### How the strain along [110] under uniaxial stress can bring Fe (bcc) to a wanted mean nearest-neighbour distance

Using CP2K with LDA, runs at several settings were made to find the strain along [110] under uniaxial stress at which the mean nearest-neighbour distance of Fe (bcc) is 2.3977 Å, within 0.0006 Å. Only the settings 0, +0.75, +1.5 and +2.25 % were available for the runs.

Starting at +2.25 %, the calculation returns 2.3857 Å. A value below the target was obtained in the first run, which used a setting at one end of the range. The search is therefore continued on the one remaining side, with +0.75 %. The result is 2.3935 Å. Drawing a straight line through the last two results, the target would be reached at about −0.06 %. The closest setting available is 0 %, and it gives 2.3976 Å. As this falls within the allowed deviation from 2.3977 Å, the search stopped here, having taken three runs in total.

The following table brings together each of these runs, listed in the order they were done.

| strain (%) | mean nearest-neighbour distance (Å) |
|---|---|
| 2.25 | 2.3857 |
| 0.75 | 2.3935 |
| 0 | 2.3976 |